**Search among crystals of four elements for a crystal with a set formation energy**

It is to be found which of 10 crystals of four elements reaches a formation energy of -0.703 eV/atom to within 0.100 eV/atom. For this, PBEsol calculations in VASP 6.6.1 are run on one candidate at a time. The volume per atom of each candidate, as known from earlier calculations, is listed in the following table.

\begin{tabular}{lrr}
\hline
candidate & structure & volume per atom (Å³) \\
\hline
In6SbAs2P3 & P31m & 27.7 \\
Al3Sb3As4N2 & P3m1 & 22.3 \\
NaGa2CdPd & P4/nmm & 20.6 \\
LiCu4As2P & P4/mmm & 18.9 \\
Na2HfMoO6 & R3 & 11.9 \\
Mn2FeCu4Pt & Pmm2 & 12.3 \\
Al3Ga3Sb2N4 & Cm & 15.0 \\
La2ScFeO6 & R-3 & 11.8 \\
Al6Co2CuPt3 & Pmm2 & 13.1 \\
Sc8AlInN10 & P4/m & 11.1 \\
\hline
\end{tabular}

In choosing candidates, use is made of earlier results for crystals of four elements, in which a higher formation energy was mostly found where the volume per atom was larger. A first calculation was made for La2ScFeO6, giving -3.031 eV/atom. To bring the result up, a candidate with a larger volume per atom is needed. The next calculation is for Al3Sb3As4N2, with a volume per atom of 22.3 Å³, and gives 0.058 eV/atom. Drawing a straight line through the last two results gives a volume per atom of about 19.7 Å³ for the target. Among those left, LiCu4As2P (18.9 Å³) is nearest, and it yielded 0.001 eV/atom. The last result lies above the target, which points to a crystal with a smaller volume per atom. Al3Ga3Sb2N4, at 15.0 Å³, produces -0.474 eV/atom. From a straight line through the last two points, the target is expected at a volume per atom of about 13.1 Å³. The run was made for Al6Co2CuPt3, whose volume per atom of 13.1 Å³ is closest, giving -0.720 eV/atom. This is the crystal that was looked for, and no further candidates are examined. In total, five runs were required.